## Finding a target elastic constant C11 among crystals that contain nitrogen

In this part I wanted to find out which of 8 crystals that contain nitrogen has an elastic constant C11 of 394.50 GPa, within 10.00 GPa. I calculated the elastic constant C11 for one candidate at a time with PET-MAD-S 1.6 in UPET 0.3.1.

The following table shows the formation energy of the candidates, as known from earlier calculations.

```
candidate	structure	formation energy (eV/atom)
In4As2PN	P-42m	-0.20
Zr2HfAl2N5	R-3m	-1.61
Ge5SnN8	F-43m	-0.02
Hf4WN5	I4/mmm	-1.48
AlIn4Sb3N2	R3m	0.14
Nb2Si2CN	P4mm	-0.28
Hg2NF	R3m	0.11
Na2BrN	P-6m2	-0.91
```

Since earlier results for crystals that contain nitrogen show that a higher formation energy mostly means a lower elastic constant C11, I used the formation energy to decide where to look next. The first candidate I calculated was Na2BrN, and its elastic constant C11 came out as 16.41 GPa. Because the result was too low, I looked for a lower formation energy and chose Zr2HfAl2N5 at -1.61 eV/atom. I got 395.25 GPa. I took this crystal as the answer, having made two runs.